## Control of mean nearest-neighbour distance in BaSrZr2O6 (Imm2) by strain along [100] under uniaxial stress

At what strain along [100] under uniaxial stress does the mean nearest-neighbour distance of BaSrZr2O6 (Imm2) reach 2.2011 Å, within 0.0005 Å? Calculations with PET-MAD-S 1.6 in UPET are used to answer this. Calculations are available only at -2, -1, 0, +1 and +2 %.

We start at +2 %, which gives 2.2049 Å. The value so far is too high. Since stretching a crystal usually moves its atoms apart, the next setting is 0 %, which gives 2.2014 Å. The target value 2.2011 Å is reached within the tolerance, which ends the search.